Our aim was to find a candidate among 12 crystals that contain indium with a mean nearest-neighbour distance within 0.03 Å of 2.82 Å. The calculations were done one crystal at a time in VASP with PBEsol. To guide the search, the table shows the known mean atomic mass of each candidate.

| candidate | mean atomic mass (u) |
|---|---|
| AlGaIn3As3P2 (Cm) | 72.79 |
| AlGaInN3 (Cc) | 42.26 |
| In6AsP5 (P3m1) | 76.56 |
| Ga2In2SbP3 (Cm) | 72.97 |
| AlIn7As8 (Pmm2) | 89.38 |
| In2B3N5 (R3m) | 33.21 |
| AlGa7In4As6P6 (P1) | 67.07 |
| Sc2InBN4 (P4/mmm) | 33.95 |
| AlGa2In5Sb5P3 (Pm) | 90.14 |
| Ga4In2AsP5 (Cm) | 61.53 |
| InPd2Sn (P4/mmm) | 111.59 |
| TiIn3C3 (P6_3/mmc) | 61.19 |

Earlier results for crystals that contain indium show that those with a higher mean atomic mass mostly have a larger mean nearest-neighbour distance. We used this to guide which candidate to try.

We started with TiIn3C3, which gives 2.25 Å.

The result is too low. AlIn7As8, with a mean atomic mass of 89.38 u, is a candidate with a higher mean atomic mass, and it gives 2.59 Å.

Following a straight line through the last two points, the target should be at a mean atomic mass of roughly 108.45 u. InPd2Sn (111.59 u) is the closest remaining candidate, and it gives 2.84 Å.

This crystal fits the target of 2.82 Å, and the search ends after three runs.